### Target volume per atom of La6InCdC2 (P4/mmm): determination of the required biaxial strain in the (110) plane

At which biaxial strain in the (110) plane does the volume per atom of La6InCdC2 (P4/mmm) come to 28.34 Å³, within 0.04 Å³? This is answered by PBEsol calculations carried out in VASP. The settings available for runs are limited to 0, +0.8, +1.6 and +2.4 %.

Starting at +0.8 %, the result is 27.77 Å³. It is known that stretching a crystal usually gives it more volume. With the current value too low, +2.4 % was therefore chosen next, and 28.32 Å³ was obtained. With this, 28.34 Å³ is matched within the tolerance after two runs, and the search is closed.